This search looks among 13 crystals that contain boron for a transverse speed of sound of 2.12 km/s within 0.20 km/s. Each candidate is calculated in turn with PET-MAD-S 1.6 in UPET.

The table gives the known mean atomic mass of every candidate.

| candidate | structure | mean atomic mass (u) |
|---|---|---|
| InBSbP | P3m1 | 69.59 |
| AlInB2As4 | R3m | 57.89 |
| AlGaBP3 | Imm2 | 33.41 |
| InBP2 | R3m | 46.89 |
| Al3B2AsP4 | R3m | 30.14 |
| B3P2N | P3m1 | 18.06 |
| Ga2BP3 | P3m1 | 40.53 |
| In2BSb2As | Pm | 93.15 |
| BaB6 | Pm-3m | 28.88 |
| InBAsP | P3m1 | 57.88 |
| BN | wurtzite | 12.41 |
| ZrHfB2 | P4/mmm | 72.83 |
| AlIn4BAs5P | Cm | 75.22 |

Guiding the choice is a rule from earlier results for crystals that contain boron: as mean atomic mass rises, transverse speed of sound mostly falls.

1. The first candidate is AlGaBP3, with a transverse speed of sound of 4.62 km/s.
2. Since the result is above the target, AlInB2As4 is chosen next for its higher mean atomic mass of 57.89 u. Its result is 3.06 km/s.
3. Next, ZrHfB2 is chosen, since its mean atomic mass of 72.83 u lies nearest to the 72.64 u given by a straight line through the last two results. It gives 3.36 km/s.
4. Contrary to the rule of thumb, the value for ZrHfB2 lies further off, so mean atomic mass does not settle everything. The search goes on from here. Since the result is above the target, In2BSb2As is chosen next for its higher mean atomic mass of 93.15 u. Its result is 2.16 km/s.

Being within the tolerance, this crystal concludes the search.